Runs with r2SCAN in VASP 6.6.1 are used to find the biaxial strain in the (001) plane at which Ti4Co4NiRu (P4/mmm) reaches an in-plane stress of -3.5 GPa. A deviation of up to 0.6 GPa is accepted. We can run at -1.5, -0.75, +0.75 and +1.5 %. No other settings are possible.

The first run, at +1.5 %, gives 6.0 GPa.

The value so far is too high. We know that more stretching needs more tensile stress. This points to -0.75 % as the next setting. It gives -3.2 GPa. This is close enough to the target of -3.5 GPa. The search is complete.